Locating the pressure at which MgZnIN (R3m) attains a given volume per atom

For MgZnIN (R3m), the pressure is sought at which the volume per atom equals 15.2 Å³ to within 0.1 Å³. The calculations employ PBE and were run in the unnamed code. Only the settings 0, 4, 8, 12 and 16 GPa are open to calculation in the present work.

The initial run was made at 0 GPa and produced 17.6 Å³.

Because pressure lowers the volume per atom, a value that is too high indicates which side of the range to pursue. The run at 4 GPa was chosen on that basis and yields 16.5 Å³.

A linear estimate from the last two results places the target at about 8.7 GPa. The run was made at 8 GPa, the closest setting available, and yielded 15.8 Å³.

A straight line through the last two runs reaches the target at about 11.4 GPa. The nearest available setting is 12 GPa, which gave 15.3 Å³.

The search is therefore complete, having required four runs in total.

For reference, all runs reported so far are summarised in the table below, in order of execution.

| pressure (GPa) | volume per atom (Å³) |
|---|---|
| 0 | 17.6 |
| 4 | 16.5 |
| 8 | 15.8 |
| 12 | 15.3 |